Which of 11 crystals of space group P-4m2 has an effective electron mass of 0.36 mₑ, within 0.02 mₑ? We calculate the effective electron mass one candidate at a time with GLLB-SC in GPAW 26.7.0. The calculations start from structures that had already been relaxed with PBE.

The minimum direct gap of each candidate is known from earlier calculations and is listed in the following table.

```
candidate,minimum direct gap (eV)
Al2Ga4Sb3P3,0.7
ZrHfSe4,1.1
Si5Ge6Sn,0.6
MgZnO2,4.2
Si3GeO8,8.2
ZrHfS4,2.0
GeSiC2,2.9
ZrHfO4,7.5
Zn2TeS,1.7
Zr2HfGeO8,2.5
Zn2SeS,2.6
```

The choice of candidates was guided by earlier results for crystals of space group P-4m2, in which a larger minimum direct gap mostly came with a larger effective electron mass.

The first calculation, for Si3GeO8, yields 0.66 mₑ. The value exceeds the target, so the next candidate has a smaller minimum direct gap. This is MgZnO2, with 4.2 eV, and it gives 0.35 mₑ. That places it within the tolerance, and the search concludes after two runs.